Finding the pressure that gives SnSiO4 (Pmmm) a target band gap

We want the pressure at which SnSiO4 (Pmmm) has a band gap of 4.669 eV, give or take 0.050 eV. The runs below use GLLB-SC in GPAW. The crystal structures were relaxed beforehand with r2SCAN, not with the method used for these values. For this one, runs can be done at 0, 5, 10 and 20 GPa and nowhere in between.

The first run, at 0 GPa, gives 4.157 eV.

Since the opening run sat at an extreme of the available settings and fell short, there is only one direction left to go. The next choice is therefore 10 GPa, which gives 4.697 eV.

The result is within the tolerance around the target, which ends the search after two runs.

An interpolation between the runs puts exactly 4.669 eV near 9.48 GPa.